Finding the biaxial strain in the (001) plane that gives ZrNiSi2 (Pmn2_1) the wanted density

We want to find the biaxial strain in the (001) plane at which ZrNiSi2 (Pmn2_1) has a density of 6.133 g/cm³, within 0.010 g/cm³. The runs are done with LDA in CP2K 2026.2. Keep in mind that calculations are available only at -1.6, -0.8, 0, +0.8 and +1.6 %, so the answer has to be one of these settings.

We start at 0 % and obtain 6.255 g/cm³. So far the result is too high. Recall that stretching a crystal usually lowers its density. Following that, we try +0.8 % next and obtain 6.196 g/cm³. A straight line through the last two runs reaches the target at about +1.65 %. The nearest available setting is +1.6 %, which gives 6.135 g/cm³. That is within the tolerance, which ends the search after three runs.